# Finding the biaxial strain in its plane that gives Sb2Te3 (single layer) the wanted mean nearest-neighbour distance

The aim here is to find the biaxial strain in its plane at which Sb2Te3 (single layer) has a mean nearest-neighbour distance of 3.0487 Å, within 0.0010 Å. The calculations use PBE in GPAW 26.7.0. Keep in mind that results exist only at -0.5, 0, +0.5 and +1 %.

The first run, at 0 %, gives 3.0468 Å. The value so far is too low. Since stretching a crystal usually moves its atoms apart, the next setting to try is +0.5 %, which gives 3.0519 Å. Neither 0 % nor +0.5 % gives a result within the tolerance, although the target of 3.0487 Å lies between them and no setting sits in between. The best available is 0 %, which gives 3.0468 Å. Drawing a straight line between the two results, the target would be reached at roughly +0.19 %.